## A target electron affinity among films with (11-20) faces that contain chlorine

The target is an electron affinity of 2.5 eV, with a tolerance of 0.1 eV, among 8 films with (11-20) faces that contain chlorine. Each candidate is calculated in turn with HSE06 in VASP. For the crystal structures, a prior relaxation with PBEsol was used.

For each candidate, the band gap is already known from earlier calculations:

| candidate | crystal structure | film | band gap (eV) |
|---|---|---|---|
| Tl2BrCl(11-20) | R-3m | 9.1 Å | 3.735 |
| Mg2AsCl(11-20) | R3m | 10.9 Å | 1.444 |
| LiAgCl2(11-20) | R3m | 6.0 Å | 4.364 |
| Cd2AsCl(11-20) | R3m | 8.8 Å | 1.571 |
| CuCl(11-20) | wurtzite | 9.3 Å | 2.961 |
| Li2BrCl(11-20) | P3m1 | 12.0 Å | 6.498 |
| LiCuBrCl(11-20) | P3m1 | 9.7 Å | 3.886 |
| Cd2PCl(11-20) | P3m1 | 4.3 Å | 2.806 |

Among films with (11-20) faces that contain chlorine, a larger band gap has mostly gone with a smaller electron affinity in earlier results, and the search uses this as a guide.

1. The search begins with Cd2PCl(11-20), which gives 3.3 eV.
2. That is too high, so a crystal with a larger band gap comes next: LiCuBrCl(11-20), with 3.886 eV. It gives 2.5 eV.

This crystal is the one that was looked for, found after two runs.